**Looking among crystals of two elements for one with the wanted volume per atom**

Which of these 11 crystals of two elements has a volume per atom of 13.963 Å³, within 0.700 Å³? To find out, I calculate the volume per atom for one candidate at a time with rVV10 in VASP.

The mean atomic mass of each candidate is already known and is listed below.

```
candidate    structure  mean atomic mass (u)
Fe2Sb           P4/nmm                 77.82
MgS        zinc blende                 28.18
FeNi           WC type                 57.27
WTe2               R3m                146.35
ZnO             P4/nmm                 40.69
TiAg            P4/nmm                 77.87
BAs               Fmm2                 42.87
CoSi2         fluorite                 38.37
SnTe              Pnma                123.16
MgAg         CsCl type                 66.09
ZrTe2             Pa-3                115.47
```

Earlier results for crystals of two elements show that those with a higher mean atomic mass mostly have a larger volume per atom, so I used that to guide the choice. First came BAs. Its volume per atom came out at 19.426 Å³. The result lies above the target. The next candidate was CoSi2, with a lower mean atomic mass of 38.37 u, and it gave 13.043 Å³. The value is too low, so the next choice was ZnO, whose mean atomic mass is higher at 40.69 u. It came out at 13.756 Å³. Since that is close enough to 13.963 Å³, this crystal is the one the search was meant to find, and the search ends after three runs.